## Searching crystals that contain phosphorus for a given band gap

To find which of 8 crystals that contain phosphorus reaches a band gap of 1.149 eV (within 0.050 eV), I ran LDA in Elk on one candidate after another. For the structures I used PBEsol relaxations done in advance, with a different method from the one used here.

These are the candidates and their mean atomic mass, which I already had.

| candidate | mean atomic mass (u) |
|---|---|
| ReWP2 (Pmm2) | 108 |
| AlGa2As2P (Imm2) | 58 |
| BP (zinc blende) | 21 |
| AlP (wurtzite) | 29 |
| YP (rock salt) | 60 |
| LiCdP (half-Heusler) | 50 |
| ZnHgPI (Pmm2) | 106 |
| BaZn2P2 (I4/mmm) | 66 |

Earlier results for crystals that contain phosphorus suggest that the band gap is mostly smaller when the mean atomic mass is higher. That guided my choice. The first candidate is ZnHgPI, and its band gap comes out as 1.054 eV. To bring the value up, BaZn2P2 is chosen for its lower mean atomic mass (66 u). Result: 0.000 eV. That result for BaZn2P2 goes against the trend, so the mean atomic mass alone doesn't decide it. I continued from this point. To bring the value up, BP is chosen for its lower mean atomic mass (21 u). Result: 1.174 eV. This crystal is the one I was searching for.